One candidate at a time, the ionisation energy of 16 films that contain gallium is calculated with LDA in VASP 6.6.1 until one comes to 7.44 eV within 0.10 eV. Each structure had first been relaxed with PBE.

The band gap of each candidate, from earlier calculations, is listed below.

| candidate | crystal structure | film | band gap (eV) |
|---|---|---|---|
| AlGa2As3(100) | I-4m2 | 10.2 Å | 0.757 |
| AlGaO3(100) | C2/m | 11.9 Å | 2.995 |
| LiGaAsI(11-20) | R3m | 12.4 Å | 0.987 |
| GaAs(110) | zinc blende | 16.3 Å | 0.548 |
| GaAlSb2(11-20) | R3m | 8.8 Å | 0.667 |
| CaAl2GaAs(11-20) | P3m1 | 4.2 Å | 0.640 |
| GaSb(110) | zinc blende | 4.4 Å | 0.846 |
| GaIn2SbAs2(11-20) | P3m1 | 4.4 Å | 1.211 |
| Al3GaInAs5(11-20) | R3m | 8.2 Å | 1.085 |
| Ga2O3(100) | C2/m | 12.1 Å | 1.895 |
| AlGaAsN(11-20) | P3m1 | 7.2 Å | 0.425 |
| GaAlAs2(11-20) | R3m | 6.1 Å | 0.309 |
| Ga2AsN(11-20) | R3m | 7.3 Å | 0.441 |
| AlGa2In2P5(11-20) | R3m | 8.0 Å | 1.293 |
| Ga2Ag2TeS3(110) | – | 8 Å, Te at the surface | 1.560 |
| GaInN2(010) | Pmc2_1 | 11.8 Å | 0.461 |

Earlier results suggest that, within films that contain gallium, the ionisation energy is mostly higher where the band gap is larger. This informs the next choice.

The first candidate is Al3GaInAs5(11-20), with an ionisation energy of 5.39 eV. That is too low. The next candidate has a larger band gap: Ga2O3(100) (1.895 eV), which gives 7.39 eV. The search ends with this crystal, which meets the target after two runs.